This section traces a search for the pressure at which the density of As (R-3m) equals 6.45 g/cm³, within 0.06 g/cm³, based on PBE+D3(BJ) calculations performed in the unnamed plane-wave code. No settings other than -2, -1, 0, 0.3, 0.7, 1.5, 3, 5, 7.5 and 10 GPa were considered in the runs.

The search opens with a run at 0 GPa, which gives 5.96 g/cm³.

The current value is too low, and the physics offers a clear guide here: pressure raises the density. Following this, the search turns to 0.7 GPa, where the value is 6.03 g/cm³.

From a linear estimate based on the last two runs, the target should lie near 4.90 GPa. A run at the nearest available setting, 5 GPa, gives 6.44 g/cm³.

That result is close enough to the target, so no further runs are needed. In total the search took three runs.